A screen of crystals of space group Amm2 that contain antimony for a chosen longitudinal speed of sound

We want to find which of 10 crystals of space group Amm2 that contain antimony has a longitudinal speed of sound of 3.73 km/s, within 0.07 km/s. We calculate the longitudinal speed of sound for one candidate at a time with PET-OMat-S in UPET 0.3.1.

The table below lists the known mean atomic mass of each candidate.

| candidate | mean atomic mass (u) |
|---|---|
| Ga2In2SbP3 | 72.97 |
| Al4SbAs3 | 56.81 |
| Y3Sc3FeSb2 | 77.88 |
| Mg6AuSb | 58.07 |
| In4SbAs3 | 100.73 |
| Ga4SbAs3 | 78.18 |
| Al4SbAs2P | 51.31 |
| AlB3Sb4 | 68.31 |
| Al3GaSb2As2 | 68.00 |
| GaB3Sb4 | 73.65 |

For crystals of space group Amm2 that contain antimony, earlier results link a higher mean atomic mass to a lower longitudinal speed of sound in most cases, and this guides the choice. The search opens with Al3GaSb2As2, which gives 4.85 km/s. To bring the result down, we look for a crystal with a higher mean atomic mass. In4SbAs3, at 100.73 u, gives 3.73 km/s. This matches 3.73 km/s within the tolerance, so the search ends here after two runs.